We want the biaxial strain in the (001) plane at which Cu2HgSnSe4 (I-4) has a density of 6.50 g/cm³, to within 0.01 g/cm³. To find it we run PBEsol+D3(BJ) in SIESTA 5.4.2 at several settings. The setup allows runs at -2, -1, 0 and +1 % and at nothing in between.

At 0 % the result is 6.53 g/cm³.

The value so far is too high. Since stretching a crystal usually lowers its density, the next setting to try is +1 %, which gives 6.50 g/cm³. This is close enough to the target of 6.50 g/cm³, and the search stops after two runs.